The aim is to locate the strain along [11-20] under uniaxial stress for which NaNO3 (R-3c) has a transverse strain of 0.165 %, accurate to 0.040 %, and VASP calculations at the PBEsol level serve this purpose. In practice this question can only be addressed at -1, -0.5, +0.5 and +1 %, since these are the only settings at which runs are possible.

Starting at +0.5 %, one obtains −0.186 %. The result so far was too low, and since a crystal that is stretched in one direction usually shrinks across it, the next run used −0.5 %, which gave 0.188 %. As this result falls within the tolerance around the target of 0.165 %, the search stopped at this point.